Candidate by candidate, PBEsol calculations in VASP 6.6.1 test 11 crystals that contain antimony for a maximum zone-centre phonon frequency without LO shift within 10.0 cm⁻¹ of 119.2 cm⁻¹. The following table collects the mean nearest-neighbour distance of each candidate, as known from earlier calculations.

\begin{tabular}{lrr}
\hline
candidate & structure & mean nearest-neighbour distance (Å) \\
\hline
MgTiSb2S6 & R3 & 2.48 \\
LiZnSb & half-Heusler & 2.73 \\
Ga5InSb3As3 & Cm & 2.52 \\
Ga2SbAs & Pmn2\_1 & 2.50 \\
BaMg2Sb2 & P-3m1 & 3.01 \\
Ba2SbI & P3m1 & 3.42 \\
GaSb3As3P & Pmm2 & 2.60 \\
Ga2BSb3 & P3m1 & 2.46 \\
In5SbP4 & I-4m2 & 2.58 \\
AuSbTe2 & R3m & 2.87 \\
AlSbAsP & Pmn2\_1 & 2.49 \\
\hline
\end{tabular}

The search draws on a trend in earlier results for crystals that contain antimony. Those with a larger mean nearest-neighbour distance mostly show a lower maximum zone-centre phonon frequency without LO shift.

We begin with GaSb3As3P, which gives 291.0 cm⁻¹.

To bring the value down, we try AuSbTe2, with a mean nearest-neighbour distance of 2.87 Å, which is larger. It returns 137.3 cm⁻¹.

Drawing a straight line through the latest two points, we expect the target at a mean nearest-neighbour distance of about 2.90 Å. BaMg2Sb2, with 3.01 Å, is the nearest choice and returns 237.2 cm⁻¹.

The value for BaMg2Sb2 moves the wrong way. Other factors besides the mean nearest-neighbour distance are at work, so we keep searching. Since the value lies above the target, we choose Ba2SbI for its larger mean nearest-neighbour distance, 3.42 Å. Its result is 112.7 cm⁻¹.

With that, the search finds its crystal and ends.